Among 14 crystals of space group P4/mmm that contain nickel, a crystal with a degree of spin polarisation near the Fermi level of 44.0 %, within 3.0 %, is sought. Calculations with PBE in the unnamed plane-wave code are carried out for one candidate after another.

The following table lists the candidates together with their mean nearest-neighbour distance, taken from earlier calculations.

| candidate | mean nearest-neighbour distance (Å) |
|---|---|
| Co2NiRu3 | 2.53 |
| MnAl2Ni | 2.53 |
| NiMo | 2.55 |
| MnCoNi6 | 2.49 |
| FeNi | 2.51 |
| FeNi6Pt | 2.50 |
| FeNi4Ir2Ge | 2.54 |
| Mn3Co2Ni | 2.49 |
| CoNi6Pt | 2.49 |
| Ni3Pd | 2.53 |
| MnNi3 | 2.49 |
| NiSnPF | 2.24 |
| Fe3Co2Ni | 2.46 |
| FeCoNi6 | 2.49 |

For crystals of space group P4/mmm that contain nickel, earlier results indicate that the degree of spin polarisation near the Fermi level mostly falls as the mean nearest-neighbour distance rises. Candidates were therefore chosen on this basis. The first candidate is FeNi4Ir2Ge, and its degree of spin polarisation near the Fermi level comes out as 16.8 %. Since the value is too low, a candidate with a smaller mean nearest-neighbour distance is chosen. MnCoNi6 (2.49 Å) gives 64.7 %. A straight line through the last two results puts the target at a mean nearest-neighbour distance of about 2.51 Å. Of the remaining candidates, FeNi comes closest (2.51 Å), and it gives 44.2 %. The target of 44.0 % is matched within the tolerance by this crystal, and the search was closed after three runs.